How the biaxial strain in the (001) plane sets the volume per atom of CuInS2 (I-42d)

Our aim is a volume per atom of 21.315 Å³ for CuInS2 (I-42d), within 0.030 Å³, by choosing the biaxial strain in the (001) plane. We find the right setting through PET-MAD-S 1.6 calculations done with UPET. Keep in mind that runs are possible at -2, -1, 0, +1 and +2 % and at no other settings.

A first run at +2 % gives a value of 21.429 Å³. The result is too high. Physics helps with the next choice here: stretching a crystal usually gives it more volume. Following this, we move to +1 %, which gives 21.325 Å³. The result is within the tolerance of the target value, so no further runs are needed. In total the search took two runs.